Finding the number of layers that gives PtS2 (CdI2 type) a target band gap

We want to find the number of layers at which PtS2 (CdI2 type) has a band gap of 0.52 eV, to within 0.08 eV, using LDA in VASP 6.6.1. The crystal structures used here had been relaxed beforehand with PBE+D3(BJ). Only the settings 1, 2, 3 and 5 layers are available for runs, so the search is limited to these.

The search begins at 1 layer, where the value is 1.73 eV.

Since the extreme setting we began with gave a value that was too high, the search could only proceed in one direction. Running 2 layers next gave 0.69 eV.

The direction is right but the step was too small. Going further to 5 layers gives 0.22 eV.

The target now lies between the results at 2 layers and 5 layers, so the next run is at 3 layers, between the two. It gives 0.49 eV.

With that, the result sits within the tolerance of the target, and the search closes after four runs.